**NbW (I4_1/amd): finding the biaxial strain in the (110) plane that gives the wanted density**

At which biaxial strain in the (110) plane does the density of NbW (I4_1/amd) reach 13.96 g/cm³, within 0.02 g/cm³? I answered this with PBE calculations in VASP 6.6.1. The only settings available for runs are -3, -2, -1 and 0 %.

I started at 0 %, which gives 13.57 g/cm³. The result so far is too low. Since stretching a crystal usually lowers its density, I moved to -2 %, which gives 13.82 g/cm³.

A straight line through the last two runs reaches the target at about -3.1 %. The nearest setting available is -3 %, which gives 13.95 g/cm³. This meets the target of 13.96 g/cm³ within the tolerance, and I stopped after three runs.